### Adjusting strain along [010] under uniaxial stress to reach a chosen density in Os2P2NCl (Pc)

Goal: a density of 10.110 g/cm³ (tolerance 0.006 g/cm³) for Os2P2NCl (Pc), by adjusting the strain along [010] under uniaxial stress. Method: LDA in VASP. In this setup, runs are possible only at -2.25, -1.5, -0.75 and 0 %.

Starting point: -1.5 %, result 10.065 g/cm³. So far the result is too low. It is known that stretching a crystal usually lowers its density. On that basis I continued with -2.25 %, which gave 10.107 g/cm³. The result lies within the tolerance of the target, so no further runs are needed.